This search aims to find the pressure at which CdHgS2 (P3m1) attains a mean nearest-neighbour distance of 2.488 Å, to within 0.003 Å, using PBEsol calculations in VASP. Runs were possible at 0, 2, 4 and 6 GPa and at no other settings, which limits the question to these points.

We begin at 0 GPa, which yields 2.534 Å.

The value so far was too high. Because pressure usually brings the atoms closer together, the next run used 4 GPa, which gave 2.486 Å. This lies within the tolerance, so the search ends here.